For AlN (wurtzite), the minimum direct gap depends on the thickness of a film with (10-10) faces. The aim is a minimum direct gap of 2.83 eV, within 0.01 eV. We calculate it with PBEsol in GPAW. Calculations are available only at the following settings: 8.1, 10.8, 13.5 and 16.2 Å.

At 8.1 Å, the starting point, the value is 2.64 eV. The value from the first run is too low. That run used the outermost setting, so nothing lies further in that direction. We therefore turn to 13.5 Å, and obtain 2.83 eV. That value falls within the tolerance, and the search stops here.